**A search of films with (010) faces for a prescribed density of states near the Fermi level**

The aim is to identify, among 16 films with (010) faces, a crystal with a density of states near the Fermi level within 0.030 states/eV per atom of 0.474 states/eV per atom. The density of states near the Fermi level is obtained with r2SCAN in the unnamed plane-wave code for a single candidate at a time.

The mean nearest-neighbour distance of each candidate, known from earlier calculations, is listed in the table below.

```json
[
  {"candidate": "Lu2AlGaB8(010)", "crystal structure": "Amm2", "film": "4.6 Å", "mean nearest-neighbour distance (Å)": 1.9512},
  {"candidate": "CoNiSiGe(010)", "crystal structure": "Pmc2_1", "film": "5.8 Å", "mean nearest-neighbour distance (Å)": 2.2286},
  {"candidate": "Nb2AsP(010)", "crystal structure": "Imm2", "film": "6.9 Å", "mean nearest-neighbour distance (Å)": 2.5054},
  {"candidate": "TiWO4(010)", "crystal structure": "Cmmm", "film": "3.4 Å", "mean nearest-neighbour distance (Å)": 1.9205},
  {"candidate": "Sc6As2S(010)", "crystal structure": "C2/m", "film": "5.6 Å", "mean nearest-neighbour distance (Å)": 2.6225},
  {"candidate": "GaCoCuAs(010)", "crystal structure": "Pmn2_1", "film": "17.3 Å", "mean nearest-neighbour distance (Å)": 2.3474},
  {"candidate": "Th2SiGe(010)", "crystal structure": "Pmc2_1", "film": "17.6 Å", "mean nearest-neighbour distance (Å)": 2.8928},
  {"candidate": "TiW2(010)", "crystal structure": "Cmmm", "film": "6.7 Å", "mean nearest-neighbour distance (Å)": 2.6918},
  {"candidate": "TiRuO4(010)", "crystal structure": "Cmmm", "film": "13.2 Å", "mean nearest-neighbour distance (Å)": 1.9092},
  {"candidate": "TiPtSi2(010)", "crystal structure": "Pmc2_1", "film": "18.7 Å", "mean nearest-neighbour distance (Å)": 2.4015},
  {"candidate": "Ti3CoPd2Ge3(010)", "crystal structure": "Amm2", "film": "22.9 Å", "mean nearest-neighbour distance (Å)": 2.4833},
  {"candidate": "Si4C(010)", "crystal structure": "C2/m", "film": "5.2 Å", "mean nearest-neighbour distance (Å)": 1.9543},
  {"candidate": "TaWSi4(010)", "crystal structure": "Cmmm", "film": "12.0 Å", "mean nearest-neighbour distance (Å)": 2.5520},
  {"candidate": "Ni3Sn3Bi(010)", "crystal structure": "Cm", "film": "8.2 Å", "mean nearest-neighbour distance (Å)": 2.5657},
  {"candidate": "GaNiPdAs(010)", "crystal structure": "Pmn2_1", "film": "16.9 Å", "mean nearest-neighbour distance (Å)": 2.3990},
  {"candidate": "TaNb(010)", "crystal structure": "Cmmm", "film": "18.5 Å", "mean nearest-neighbour distance (Å)": 2.8159}
]
```

Among films with (010) faces, a larger mean nearest-neighbour distance has generally gone together with a higher density of states near the Fermi level in earlier results, and the search makes use of this. The first calculation concerns GaNiPdAs(010), and the result is 0.428 states/eV per atom. The value lies below the target. The search therefore turns to Ti3CoPd2Ge3(010), whose mean nearest-neighbour distance of 2.4833 Å is larger, and obtains 0.677 states/eV per atom. According to a linear estimate, a mean nearest-neighbour distance of approximately 2.4146 Å should meet the target. The nearest of the remaining crystals is TiPtSi2(010), whose mean nearest-neighbour distance is 2.4015 Å, and the calculation gives 0.469 states/eV per atom. This crystal therefore meets the requirement, and the search ends.